Our goal is a band gap of 2.004 eV for BaTi2PbO6 (Pmm2), within 0.005 eV, and the setting we can change is the biaxial strain in the (010) plane. We find it by running PBEsol calculations in VASP 6.6.1. To answer this, we work with a short list of settings: -1.6, -0.8, 0, +0.8 and +1.6 %. No other settings can be used for the runs.

The first run, at 0 %, gives 1.989 eV. The result is lower than we want, but one run cannot tell us the direction to take. We therefore make a second run at +1.6 %, which gives 2.019 eV. The last two runs define a straight line, and that line reaches the target near +0.80 %. The closest setting on offer is +0.8 %. It gives 2.006 eV. We have reached 2.004 eV within the tolerance, and the search ends here.